To find a density of 2.978 g/cm³ within 0.200 g/cm³ among 15 crystals of space group R3m that contain sulfur, we calculated the candidates one at a time with SevenNet-0+D3(BJ) in SevenNet 0.13.0. We already have the mean atomic mass for all candidates, as shown here:

| candidate | mean atomic mass (u) |
|---|---|
| Zn5Cd2Te6S | 96 |
| MoSeS | 69 |
| SbAsTe2S | 97 |
| Al2SeS | 41 |
| BiSbTe2S | 124 |
| Zn3BeS4 | 42 |
| ZnS | 49 |
| W3MoS8 | 75 |
| In4TeSeS2 | 91 |
| Zn7Se3S4 | 59 |
| Bi3SbS6 | 94 |
| WSeS | 98 |
| Zn5Te2Se2S | 77 |
| WS2 | 83 |
| Cd2SeS | 84 |

Since earlier results for crystals of space group R3m that contain sulfur show a higher mean atomic mass mostly going with a higher density, the search follows that pattern when choosing candidates.

A first calculation for BiSbTe2S gives a density of 6.894 g/cm³. Too high. We move to a lower mean atomic mass and try MoSeS (69 u), which gives 6.193 g/cm³. Since that is too high, we pick Al2SeS, whose mean atomic mass is lower at 41 u. Its result is 3.011 g/cm³. This crystal is the one we were after, and the search ends.